## Which strain along [111] under uniaxial stress gives Cs2LiBiBr6 (Fm-3m) the uniaxial stress I want

The question here is which strain along [111] under uniaxial stress gives Cs2LiBiBr6 (Fm-3m) a uniaxial stress of 0.11 GPa, within 0.02 GPa. I calculated it with PBEsol in VASP 6.6.1. I have -1, -0.5, +0.5 and +1 % to choose from when setting up runs, and nothing in between.

I started at +1 %, which gives 0.24 GPa.

The result so far is too high. Since more stretching needs more tensile stress, I moved to +0.5 %, which gives 0.12 GPa. That is close enough to 0.11 GPa, so I ended the search here.